The question considered here is which strain along [110] under uniaxial stress gives ZnTe (zinc blende) a uniaxial stress of −1.8 GPa, to within 0.2 GPa. It is answered with PBEsol calculations carried out in Quantum ESPRESSO. The set of settings at which calculations were possible is limited to -2.4, -1.2, +1.2 and +2.4 %.

The first calculation, at +1.2 %, gives 0.8 GPa. The search has so far produced a value that is too high. As more stretching needs more tensile stress, the next run is made at −2.4 %, which returns −1.7 GPa. This value meets the target of −1.8 GPa within the tolerance, so no further runs are required.